The search concerns 11 crystals that contain beryllium. The aim is to find one with a volume per atom of 18.5 Å³ ± 0.5 Å³, calculating the candidates one at a time with PBE+D3(BJ) in VASP. For all candidates, the mean atomic mass is known in advance. The values are as follows.

| candidate | structure | mean atomic mass (u) |
|---|---|---|
| Be2PI | P3m1 | 43.97 |
| BeCdHgTe3 | P3m1 | 117.47 |
| BeTe | zinc blende | 68.31 |
| BeCdSeS | P3m1 | 58.11 |
| Be2BiBr | P3m1 | 76.73 |
| BeGeS3 | R3m | 35.56 |
| Li2Be2TeC | P4mm | 28.59 |
| TiBeN2 | P-6m2 | 21.22 |
| Be2BiCl | P3m1 | 65.61 |
| Be2Br3Cl | Cm | 48.86 |
| BeSO4 | F-43m | 17.51 |

For crystals that contain beryllium, earlier results indicate that the volume per atom is mostly larger where the mean atomic mass is higher. This serves as a guide. Starting with Be2PI, the result is 19.7 Å³. The value lies above the target. Next comes BeGeS3, which has a lower mean atomic mass, namely 35.56 u, and gives 18.6 Å³. This is the crystal sought. The search ends after two runs.